Suppose we need a crystal with a band gap of 1.633 eV, within 0.200 eV, and we have 13 crystals of space group I-4m2 to choose from. The band gap is calculated with HSE06 in the unnamed plane-wave code, one candidate at a time. For these calculations we started from crystal structures that had been relaxed with r2SCAN. We already know the mean atomic mass for all candidates, and it is listed below.

```
candidate    mean atomic mass (u)
AlGa2In2As5                  77.1
FeSbO4                       40.3
Y2CuPSe2                     71.7
ZnGaCuIr                     97.7
GaIn4Sb5                    113.8
LaCuAuGe2                   108.9
Ga2CuPSe2                    65.3
Li2MgZrO4                    24.2
Al2In3As5                    77.3
GaIn2Sb3                    110.8
Al2CuAsSe2                   58.4
In2AgAsSe2                   95.1
SrZnAu5                     162.5
```

Earlier work on crystals of space group I-4m2 shows a trend that helps here, since a higher mean atomic mass tends to come with a smaller band gap. Following this trend, we can pick the next candidate more sensibly.

The first candidate is LaCuAuGe2, and the calculation gives a band gap of 0.000 eV. This is too low, so we next try a crystal with a lower mean atomic mass: Y2CuPSe2, whose mean atomic mass is 71.7 u. It gives 1.557 eV. That is close enough to 1.633 eV, which makes this crystal the one we wanted. We needed two runs to find it.